The aim is to find the biaxial strain in the (001) plane at which the band gap of LaTiAlPbO6 (P4_2/mmc) reaches 2.24 eV, within 0.01 eV. This is determined by calculations with PBEsol+U in SIESTA. The crystal structures used in these calculations had previously been relaxed with r2SCAN. The set of admissible settings is restricted to -3, -2, -1 and 0 %.

Starting at 0 %, the value obtained is 2.40 eV. At the extreme setting used first, the computed value is too high. The remaining settings lie on a single side, and −1 % is taken next. It gives 2.34 eV.

Fitting a straight line to the two most recent runs gives an estimate of about −2.7 %. The nearest setting that can be used is −3 %, where the result is 2.24 eV. This result is within the tolerance, and the search ends after three runs.